At which biaxial strain in the (111) plane does the mean nearest-neighbour distance of AlP (zinc blende) come to 2.362 Å, within 0.001 Å? Calculations with PBE in ABINIT 10.8.3 answer this. Runs are possible at -1.6, -0.8, 0, +0.8 and +1.6 % and at no other setting.

At 0 %, the first calculation gives 2.386 Å. With the result too high, the choice of the next setting follows from the fact that stretching a crystal usually moves its atoms apart. Running -1.6 % gives 2.362 Å. With this result inside the tolerance, the search for 2.362 Å is complete after two runs.